The density of SiC (zinc blende) as a function of strain along [110] under uniaxial stress: locating the target

This part of the work searches over strain along [110] under uniaxial stress for SiC (zinc blende) until its density matches 3.279 g/cm³ to within 0.005 g/cm³, using LDA calculations in CP2K. We can carry out the calculations at -2, -1, 0, +1 and +2 %, and at no other settings.

At 0 %, the starting point, the result is 3.304 g/cm³. So far the result is too high. Since stretching a crystal usually lowers its density, we moved to +2 % next, and that gave 3.259 g/cm³.

From the last two points, a straight line hits the target at roughly +1.1 %. The closest setting on offer is +1 %, with a result of 3.281 g/cm³. The target is reached at +1 %, with a result of 3.281 g/cm³. In all, the search needed three runs.